**Looking for the shear strain between [100] and [001] that gives Ga2InP3 (I-4m2) the wanted mean nearest-neighbour distance**

Goal for Ga2InP3 (I-4m2): find the shear strain between [100] and [001] at which its mean nearest-neighbour distance reaches 2.3754 Å, within 0.0010 Å. We calculate this with PBEsol in VASP. The available settings are limited to 0, +2.25, +4.5 and +6.75 %, and the answer must be sought among these.

We started at +2.25 % and got 2.3870 Å. That is too high, and one run doesn't show which way to go, so we tried 0 % next. It gives 2.3938 Å. Drawing a straight line through the last two points puts the target near +6.1 %. So next is +6.75 %: 2.3721 Å. Since +2.25 % and +6.75 % bracket the target, +4.5 % is next. Result: 2.3793 Å. Between +4.5 % and +6.75 %, which sit next to each other among the available settings, the result passes through 2.3754 Å, but neither run lands within the tolerance. We keep +6.75 % as the closest, at 2.3721 Å. Drawing a straight line between the two gives about +5.7 % for the target.

The table below collects the runs above, oldest first.

| strain (%) | mean nearest-neighbour distance (Å) |
|---|---|
| 2.25 | 2.3870 |
| 0 | 2.3938 |
| 6.75 | 2.3721 |
| 4.5 | 2.3793 |